## Matching a wanted elastic constant C11 within crystals that contain ruthenium

Search over 13 crystals that contain ruthenium for an elastic constant C11 of 630.3 GPa, within 8.0 GPa. One PET-OMAD-S calculation per candidate, run in UPET. Each candidate's volume per atom is already known from earlier calculations, as listed below.

```
candidate     structure  volume per atom (Å³)
TiTa2Ru3         P4/mmm                  15.0
NbRuSi     half-Heusler                  16.7
BaRu2As2         I4/mmm                  20.8
AlAgRuW           F-43m                  14.9
TiRu6Mo          P4/mmm                  13.8
RuSe2              Pa-3                  17.2
TaNbRuW           F-43m                  15.9
Ti2RuMo          P4/mmm                  14.7
IrRu              P-3m1                  13.7
TiTaRu2         Heusler                  14.8
HfAlIrRu          F-43m                  15.0
TiRu2Mo          P4/mmm                  14.2
Ta2AgRu          I4/mmm                  16.0
```

The choice of candidates follows a trend seen earlier for crystals that contain ruthenium. Those with a larger volume per atom mostly have a lower elastic constant C11.

RuSe2 is calculated first and gives 314.2 GPa. Too low. IrRu, whose volume per atom is 13.7 Å³, is smaller in volume per atom and gives 634.6 GPa. This crystal meets the target within the tolerance. The search stops here.